Here it is shown how the share of Si replaced by Se can be found at which the maximum gap near the Fermi level of SiO2 (rutile) equals 5.2 eV to within 0.2 eV. Each run is a calculation with HSE06 in the unnamed plane-wave code. The choice of settings is limited, since a run can be set up only at 0, 6.25, 12.5 and 25 %.

A value of 3.2 eV is found in the first run, which is made at 25 %.
The search was started at an extreme setting, and the result came out too low. Only one direction is left open. With 6.25 %, the next run yields 5.1 eV.
The result is close enough to the target, 5.2 eV, and no further runs are needed. In total, two runs were made.